At which pressure would the volume per atom of Al2Ru (I4/mmm) come to 13.62 Å³, within 0.06 Å³? We answered this with PBE runs in CP2K 2026.2. Only the settings 0, 5, 10, 15 and 20 GPa were accessible to the calculations.

We started at 0 GPa, which gave 13.98 Å³.

So far the value had been too high. As pressure lowers the volume per atom, the search continued at 5 GPa, where the result was 13.59 Å³. That result lay close enough to the target of 13.62 Å³, so no further runs were made.